Which of 12 crystals that contain oxygen has a band gap of 1.03 eV, within 0.10 eV? To find out, the band gap was calculated for one candidate after another with PBE in CP2K 2026.2.

Earlier calculations give the formation energy for every candidate, as shown in the following table.

```
candidate    structure  formation energy (eV/atom)
TiSiSn2O8         C2/m                       -2.02
BaCaZr2O6         Imm2                       -3.26
ZrSiSn2O8           Cm                       -2.06
ZnCdSn2O6           Cm                       -1.29
AlRuBi2O6           R3                       -1.32
NaLi6BiO6         R-3m                       -1.64
Ba3Sn2B6O16        P-1                       -2.34
KBa4Sb3O        I4/mcm                       -1.33
TaBO4         I4_1/amd                       -2.72
La2LuInO6           R3                       -2.86
Li2TiO3           C2/c                       -2.66
TiZn2SiO6       P4/mmm                       -1.80
```

In earlier results for crystals that contain oxygen, the formation energy and the band gap mostly move in opposite directions, with a higher formation energy going with a smaller band gap, and this guided the choice.

I began with NaLi6BiO6, which gives 1.27 eV. Since the result is too high, I moved to KBa4Sb3O, whose formation energy is higher at -1.33 eV/atom, and this gives 1.00 eV. This is close enough to 1.03 eV to meet the tolerance, so this crystal is the one that was wanted.